The question addressed here is which pressure yields a minimum direct gap of 4.064 eV for BaHfTi2O7 (Imma), within 0.009 eV. It is answered by HSE06 calculations in VASP. Prior to these calculations, all structures had been relaxed with r2SCAN. Runs are possible at 0, 4, 8, 12 and 16 GPa only, and no other settings were considered.

The initial run is performed at 12 GPa and gives 4.218 eV.

This value is too high. Since a single run does not show in which direction the setting must be changed, a second calculation is performed at 8 GPa, which gives 4.184 eV.

The previous step went in the right direction but not far enough. The next calculation is therefore performed further on, at 0 GPa, and gives 4.069 eV.

This is within the tolerance of the target, 4.064 eV, and the search was ended after three runs.

For reference, the full sequence of runs is provided in the table that follows.

| pressure (GPa) | minimum direct gap (eV) |
|---|---|
| 12 | 4.218 |
| 8 | 4.184 |
| 0 | 4.069 |